For CrTe (NiAs type), the biaxial strain in the (0001) plane is sought at which the mean nearest-neighbour distance equals 2.7434 Å within 0.0020 Å. All runs use PBEsol in GPAW. Calculations are available only at the following settings: -3, -2, -1 and 0 %.

Starting at 0 % yields 2.7550 Å. So far the result is too high, and stretching a crystal usually moves its atoms apart. The search therefore moves to -2 %, which gives 2.7314 Å. The last two runs, joined by a straight line, point to roughly -1.0 %. -1 % is the closest setting available and yields 2.7434 Å. With that, the result lies within the tolerance, and the search stops after three runs.